Question: at which share of Ca replaced by Pb does the bulk modulus of CaS (rock salt) reach 54.1 GPa, within 0.4 GPa? We answer this with PET-OMAD-S calculations in UPET 0.3.1. Only the settings 0, 25, 50, 75 and 100 % are available for runs.

The search begins at 50 %, with a result of 56.5 GPa. This is too high. One run does not show which way to go, so we try 75 % next. It gives 54.3 GPa. The result falls within the tolerance. The search is done, with two runs in total.